Runs at different values of the biaxial strain in the (110) plane were performed with r2SCAN in the unnamed plane-wave code in order to bring the in-plane stress of ZnCdTe2 (P-4m2) to 0.589 GPa, within 0.100 GPa. The settings accessible to the calculations are restricted to -2.4, -1.2, +1.2 and +2.4 %.

The search is started at −2.4 %, which yields −1.355 GPa. The last value was found to be too low. This points to the side of +1.2 %, because more stretching needs more tensile stress, and a value of 0.608 GPa was obtained with that setting. Since the deviation from 0.589 GPa is within the tolerance, this setting was accepted and the search was terminated after two runs. The setting that would give exactly 0.589 GPa is estimated by interpolation to be about +1.17 %.